One at a time, 14 crystals of space group I-42m that contain sulfur are calculated with PET-OMAD-S in UPET until one has a shear modulus of 23 GPa, within 3 GPa. Each candidate has a known volume per atom from earlier calculations. They are as follows.

| candidate | volume per atom (Å³) |
|---|---|
| Hf4SiGe3S4 | 16.7 |
| Li2ZnSnS4 | 20.7 |
| Pt4Te3S | 24.2 |
| ZnCu2GeS4 | 18.2 |
| Li4Cu3AgS4 | 14.7 |
| Cu2HgSiS4 | 18.7 |
| HfCu4S4 | 17.6 |
| SrLi2GeS4 | 20.4 |
| Ag3PS4 | 20.8 |
| VCu3S4 | 17.2 |
| NaAg2SbS4 | 24.5 |
| Hf4Si3GeS4 | 16.4 |
| ZnCu2PbS4 | 20.1 |
| NbCu3S4 | 18.1 |

In earlier results for crystals of space group I-42m that contain sulfur, the shear modulus was mostly lower where the volume per atom was larger. This rule, limited to crystals of space group I-42m that contain sulfur, informs the selection. Ag3PS4 is calculated first and gives 15 GPa. That is too low, so next comes a crystal with a smaller volume per atom: SrLi2GeS4, at 20.4 Å³. It gives 22 GPa. This crystal is the one sought. The search is complete after two runs.